Using PBEsol in the unnamed code, we went through 13 crystals of space group P4/nmm one candidate at a time, looking for one with a volume per atom of 14.37 Å³, within 0.40 Å³. For guidance we list the known mean atomic mass of each candidate:

| candidate | mean atomic mass (u) |
|---|---|
| LaBiS2F | 86.20 |
| ZrSiO | 45.10 |
| CaO | 28.04 |
| MnAlGe | 51.52 |
| ZrSnTe | 112.51 |
| WO3 | 57.96 |
| LiFeP | 31.25 |
| LaFePO | 60.43 |
| YOF | 41.30 |
| TiAg | 77.87 |
| Sr2OsBrO3 | 70.48 |
| LaTeCl | 100.65 |
| ZrSeO | 62.06 |

Earlier work on crystals of space group P4/nmm shows that their mean atomic mass and volume per atom mostly rise together: a higher mean atomic mass tends to mean a larger volume per atom. This informs our choice. First in line is LaFePO. Its volume per atom is 15.78 Å³. This is too high, so we turn to a crystal with a lower mean atomic mass: MnAlGe, whose mean atomic mass is 51.52 u. It gives 14.38 Å³. That result lies within the tolerance, which makes this crystal the one sought. The search took two runs in total.